## Finding a wanted formation energy among crystals of three elements

Among 9 crystals of three elements, one with a formation energy of -1.7710 eV/atom is sought. The tolerance is 0.0600 eV/atom. Candidates are calculated one after the other with PBEsol in Quantum ESPRESSO 7.5. For all candidates, the mean atomic mass is known in advance. The values follow.

| candidate | mean atomic mass (u) |
|---|---|
| Cd3HgTe4 (R3m) | 131 |
| Ga3FeO6 (R3) | 36 |
| Ta3V3N4 (P4mm) | 75 |
| HfSiO4 (I-4m2) | 45 |
| InCuO2 (P6_3/mmc) | 53 |
| TaW7N8 (Fmm2) | 99 |
| Li2SnO2 (P-3m1) | 33 |
| VAgTe2 (R-3m) | 104 |
| Zr8C3N5 (Cm) | 52 |

Earlier results for crystals of three elements show a trend. Those with a higher mean atomic mass mostly have a higher formation energy. This guides the choice. The rule applies only to crystals of three elements. Zr8C3N5 is calculated first. Its formation energy is -1.6153 eV/atom. That is too high. The next candidate has a lower mean atomic mass. It is Ga3FeO6, with a mean atomic mass of 36 u. It gives -1.7369 eV/atom. It matches the target of -1.7710 eV/atom. The search stops after two runs.